Biaxial strain in the (110) plane and the strain normal to the plane of NbAs (I4_1md)

The aim was to find the biaxial strain in the (110) plane at which the strain normal to the plane of NbAs (I4_1md) reached -0.768 %, within 0.080 %. Each run was a PW91 calculation in GPAW. The settings open to the runs were limited to -2, -1, +1 and +2 %.

The first run, at -2 %, gave 0.849 %. The last value was too high. The next setting, +1 %, was taken from the side indicated by the fact that a crystal that is stretched in a plane usually gets thinner across it, and the run gave -0.402 %. A linear estimate from the last two runs put the target at about +1.9 %, so the next run was at +2 %, the closest setting available. It gave -0.795 %. Since this lay within the tolerance, the search was complete.